This memo records a search among 11 sheets that contain tellurium for a maximum atomic spin moment of 3.5 μB within 0.1 μB, calculating one candidate at a time with LDA in CP2K 2026.2. Mean nearest-neighbour distance for each candidate, from earlier calculations:

| candidate | form | mean nearest-neighbour distance (Å) |
|---|---|---|
| CrSnTe3 | single layer | 2.72 |
| MnBi2Te4 | single layer | 2.94 |
| MnBiSbTe4 | 2 layers | 2.93 |
| CrTe2 | single layer | 2.65 |
| MnBi2Te2S2 | 2 layers | 2.78 |
| Cr3Te4 | single layer | 2.69 |
| MnBi2Te2Se2 | 2 layers | 2.83 |
| MnFeTe2 | 2 layers | 2.54 |
| ZrMnPTe2 | single layer | 2.53 |
| CrGeTe3 | 2 layers | 2.56 |
| VSbTe4 | single layer | 2.72 |

For sheets that contain tellurium, earlier results show that those with a larger mean nearest-neighbour distance mostly have a larger maximum atomic spin moment. The next candidate is chosen on this basis.

Starting with ZrMnPTe2, the calculated maximum atomic spin moment is 2.1 μB. The result is below the target, so the next candidate has a larger mean nearest-neighbour distance: CrSnTe3, at 2.72 Å. It gives 3.4 μB. This is the crystal sought, and the search ends.